Which of 13 films with (11-20) faces has an ionisation energy of 5.713 eV, within 0.060 eV? We calculate the ionisation energy for one candidate at a time, with SCAN in GPAW 26.7.0. The crystal structures were relaxed beforehand with PBE.

We already have the band gap for all candidates from earlier calculations. They are listed below.

| candidate | crystal structure | film | band gap (eV) |
|---|---|---|---|
| Hg2TeSe(11-20) | P3m1 | 4.6 Å | 1.594 |
| Si3Sn(11-20) | P3m1 | 4.1 Å, H-capped | 2.937 |
| SiGe3(11-20) | P3m1 | 6.0 Å, H-capped | 2.139 |
| TaGaC2(11-20) | R3m | 8.6 Å | 0.758 |
| AlGa2AsP2(11-20) | P3m1 | 4.0 Å | 2.189 |
| AlGa2As2P(11-20) | P3m1 | 8.0 Å | 1.420 |
| GeSn2C(11-20) | P3m1 | 7.9 Å | 0.416 |
| Ga2AsP(11-20) | R3m | 8.0 Å | 1.411 |
| GaAlP2(11-20) | P3m1 | 7.8 Å | 2.083 |
| Al3As2P(11-20) | P3m1 | 8.0 Å | 1.519 |
| CuInS2(11-20) | P3m1 | 5.9 Å | 0.582 |
| CaCuP(11-20) | P6_3/mmc | 6.1 Å | 0.695 |
| AlGa2As3(11-20) | P3m1 | 6.1 Å | 0.528 |

Earlier results hold a useful hint for films with (11-20) faces. Those with a larger band gap tend to have a higher ionisation energy. So the band gap guides the search.

Our first choice is CaCuP(11-20). The calculated ionisation energy is 4.272 eV.

This is too low. So we pick a crystal with a larger band gap: Si3Sn(11-20), with 2.937 eV. It gives 5.707 eV.

With this crystal the search is complete.